The thickness of a film with (11-20) faces is sought at which the mean nearest-neighbour distance of FeNi (WC type) comes to 2.4418 Å (tolerance 0.0010 Å). Method: PBE in VASP. Runs are possible only at 5, 6.3, 7.6 and 8.8 Å.

At 5 Å: 2.4267 Å.

With the extreme setting the value is too low, which leaves settings on one side only. 6.3 Å comes next and gives 2.4418 Å. The result is close enough to 2.4418 Å, so the search is complete after two runs.